Al2O3 (R-3c): finding the right biaxial strain in the (0001) plane for a target density

So for Al2O3 (R-3c), we're looking for the biaxial strain in the (0001) plane where the density comes out at 3.82 g/cm³, within 0.01 g/cm³. The runs are PBE, done in VASP. Runs are possible at -1.6, -0.8, 0, +0.8 and +1.6 %. That's the full list.

At 0 %, the result is 3.87 g/cm³. That's our starting point. The last value was too high. We know stretching a crystal usually lowers its density. That tells us the side to search. +1.6 % is next, and it gives 3.77 g/cm³. The straight line through the last two results reaches the target near +0.80 %. So next is +0.8 %, the closest we have. That gives 3.82 g/cm³. 3.82 g/cm³ at +0.8 %. That's close enough to 3.82 g/cm³, and we stop after three runs.